Task: find the pressure that gave Bi2Se3 (Pnma) a volume per atom of 23.92 Å³, to within 0.10 Å³. The calculations were done with LDA in GPAW. Runs could be carried out only at 0, 1.5, 3 and 6 GPa, so the search was restricted to these settings.

We began at 0 GPa and obtained 26.45 Å³.

At this stage the value was too high. It is known that pressure lowers the volume per atom. The search therefore continued with 1.5 GPa, and the result was 25.61 Å³.

The last step went the right way but not far enough, so the next run was made further on, at 3 GPa. It gave 24.96 Å³.

According to a straight line through the two latest points, the target lay near 5.4 GPa. A run at 6 GPa, as close to this as possible, gave 23.94 Å³.

The value was within the tolerance of the target, which ended the search.